For Zn4TeS3 (Amm2), the share of Zn replaced by Mg is sought at which the effective electron mass comes to 0.236 mₑ (within 0.007 mₑ). Calculations with PBE in VASP were used for this. Apart from 25, 50, 75 and 100 %, no settings are accessible to the runs.

Starting at 75 %, the result is 0.224 mₑ.
This is too low, and from one run the direction to go is not known, so a second run is made at 25 %. It gives 0.168 mₑ.
As the last step moved away from the target, a run at 100 % on the opposite side was made. It yields 0.257 mₑ.
Neither 75 % nor 100 % gives a result within tolerance, although the target of 0.236 mₑ lies between them and no setting exists in between. The nearer of the two is 75 %, at 0.224 mₑ. Interpolating linearly, the target would be reached at about 84 %.

Each of the runs discussed above is collected in the table that follows, ordered as they were run.

```
share replaced (%)  electron mass (mₑ)
75                               0.224
25                               0.168
100                              0.257
```